Which of 10 crystals that contain iodine has a maximum zone-centre phonon frequency without LO shift of 301 cm⁻¹, within 20 cm⁻¹? The maximum zone-centre phonon frequency without LO shift is calculated for one candidate at a time, with PBEsol in VASP. Each candidate has a known volume per atom from earlier calculations. See the table.

| candidate | volume per atom (Å³) |
|---|---|
| KAl4IO6 (P6/mmm) | 20.11 |
| BaSrIN (R3m) | 28.50 |
| BaI2 (Pnma) | 40.33 |
| RbLuAsI (R3m) | 32.90 |
| CsTlICl (P4mm) | 44.29 |
| Co2IN (P-4m2) | 15.23 |
| InI (Cmcm) | 34.66 |
| Li6I3N (P-3m1) | 19.26 |
| ScCu2IN2 (P-6m2) | 14.10 |
| KCdI3 (cubic perovskite) | 40.35 |

Earlier results for crystals that contain iodine show that a larger volume per atom mostly goes with a lower maximum zone-centre phonon frequency without LO shift. We use this to choose. First candidate: Co2IN. Result: 606 cm⁻¹. Too high. Next is BaSrIN, whose volume per atom is larger (28.50 Å³). The result is 346 cm⁻¹. Draw a straight line through the last two results. It meets the target at a volume per atom of about 30.80 Å³. So we try RbLuAsI, whose volume per atom is 32.90 Å³. It gives 171 cm⁻¹. Result: no crystal found. The runs so far and the search rule place the volume per atom between 28.50 Å³ and 32.90 Å³. No untried candidate lies in that range. The closest value came from BaSrIN, with 346 cm⁻¹.